### Finding the strain along [11-20] under uniaxial stress that gives WS2 (R3m) a wanted volume per atom

Question: what strain along [11-20] under uniaxial stress gives WS2 (R3m) a volume per atom of 17.188 Å³, within 0.020 Å³? Runs at several settings with PBE+D3(BJ) in GPAW answer it. The calculations are limited to -1.6, -0.8, 0, +0.8 and +1.6 %, and no other settings are possible.

Starting at 0 %, the value comes out as 17.351 Å³. The value so far is too high. Since stretching a crystal usually gives it more volume, the next setting should lie on the side that corrects this, so the next run uses -1.6 %. It gives 17.183 Å³.

This is within the tolerance, so the search stops here. An interpolation of the runs gives about -1.552 % for exactly 17.188 Å³.